The target was a minimum direct gap of 1.10 eV, within 0.06 eV, among 10 crystals that contain sulfur. Calculations used LDA+SOC in GPAW, one candidate at a time. Structure relaxation had been done earlier with r2SCAN. For all candidates, the mean atomic mass was known beforehand:

| candidate | mean atomic mass (u) |
|---|---|
| LiMg2InS4 (I-42m) | 37 |
| KMg2InS4 (I-42m) | 41 |
| Al2Cu2TeS3 (C2) | 51 |
| Mg2InAgS4 (I-42m) | 50 |
| Ga2CuAuS4 (I-4) | 66 |
| ZnCd3S4 (P3m1) | 66 |
| AlGaCu2Se2S2 (C2) | 56 |
| Al2CuAuS4 (I-4) | 55 |
| Ge3TeSeS (P3m1) | 76 |
| AgGaS2 (I-42d) | 60 |

Earlier data on crystals that contain sulfur linked a higher mean atomic mass with a smaller minimum direct gap in most cases. This relation, limited to crystals that contain sulfur, directed the search.

First, ZnCd3S4 was calculated. Its minimum direct gap came out as 0.94 eV. Since the value fell short of the target, AgGaS2 was chosen for its lower mean atomic mass of 60 u. Its result was 0.87 eV. With AgGaS2 the result moved away from the target, contrary to the rule of thumb. More than the mean atomic mass was involved, so the search went on. Since the value fell short of the target, AlGaCu2Se2S2 was chosen for its lower mean atomic mass of 56 u. Its result was 0.81 eV. The result for AlGaCu2Se2S2 moved away from the target, against the rule of thumb, so the mean atomic mass was not all that counted. The search continued. Since the value fell short of the target, Al2Cu2TeS3 was chosen for its lower mean atomic mass of 51 u. Its result was 1.13 eV. This was the crystal sought, and the search for 1.10 eV ended after four runs.